The question addressed here is what biaxial strain in the (001) plane gives SnSiO4 (C222_1) a density of 3.495 g/cm³, to within 0.010 g/cm³. Each step is a calculation with PBEsol, carried out in GPAW 26.7.0. The available settings are limited to -2, -1, 0, +1 and +2 %.

The search begins at −1 %, which yields 3.674 g/cm³.
It is known that stretching a crystal usually lowers its density. As the value at this point was too high, 0 % was chosen next and returned 3.613 g/cm³.
A straight line through the last two runs reaches the target at about +1.9 %. The nearest available setting is +2 %, which gives 3.495 g/cm³.
As this is close enough to the target of 3.495 g/cm³, no further runs were needed.